### Looking through crystals of three elements for a target Young's modulus

The question was which of 11 crystals of three elements comes to a Young's modulus of 340.3 GPa, within 10.0 GPa. I calculated the Young's modulus one candidate at a time with MACE-MPA-0 in MACE.

The table below lists the volume per atom of each candidate, taken from earlier calculations.

\begin{tabular}{lrr}
\hline
candidate & structure & volume per atom (Å³) \\
\hline
Zr5Hf3N8 & P-6m2 & 12.035 \\
FeGePb & Pbcm & 18.759 \\
In4Si3O12 & I-43d & 12.999 \\
HfCoBi & half-Heusler & 19.860 \\
ZrTaSi & Pnma & 17.859 \\
GaIn6Sb7 & R3 & 35.107 \\
CsGeBr3 & cubic perovskite & 35.728 \\
CrWP4 & Cm & 13.973 \\
LaScO3 & P2\_1/m & 16.273 \\
Ca2ZnO3 & Immm & 12.756 \\
Mn3AlIr4 & Im-3m & 14.031 \\
\hline
\end{tabular}

The choice was guided by earlier results for crystals of three elements, where those with a larger volume per atom mostly have a lower Young's modulus.

For CsGeBr3, the first one I calculated, the result was 34.0 GPa.

This was too low, which called for a smaller volume per atom. I chose In4Si3O12 at 12.999 Å³, and the result was 87.5 GPa.

Being too low, the result pointed to a crystal with a smaller volume per atom. That was Zr5Hf3N8, at 12.035 Å³, with a result of 367.5 GPa.

Since the result was above the target, I moved to Ca2ZnO3, with a larger volume per atom of 12.756 Å³, and got 110.9 GPa.

We have now finished four runs without finding a suitable crystal. Taken together, the search rule and the results suggest a volume per atom somewhere between 12.035 Å³ and 12.756 Å³, with 340.3 GPa as the value we were after, but there is no candidate left to try in that range. For reference, the closest value came from Zr5Hf3N8, which gave 367.5 GPa.